### The effective hole mass of WTeS (Cm) as a function of strain along [100] under uniaxial stress, with a search for a target value

Using PBE+D3(BJ) in the unnamed code, I searched for the strain along [100] under uniaxial stress that gives WTeS (Cm) an effective hole mass of 0.952 mₑ, within 0.007 mₑ. Runs were possible only at -2.4, -1.6, -0.8 and 0 %, so the answer is limited to these settings.

The first run, at 0 %, gives 1.083 mₑ. At the extreme setting used first, the computed value is too high. The remaining settings lie on a single side, and −0.8 % is taken next. It gives 1.038 mₑ. A linear estimate from the last two runs puts the target near −2.33 %, so I run at −2.4 %, the closest available setting. It gives 0.952 mₑ. It meets the target of 0.952 mₑ within the tolerance, so I made no further runs.

The table below lists all runs described above, in the order I made them.

```
strain (%),hole mass (mₑ)
0,1.083
-0.8,1.038
-2.4,0.952
```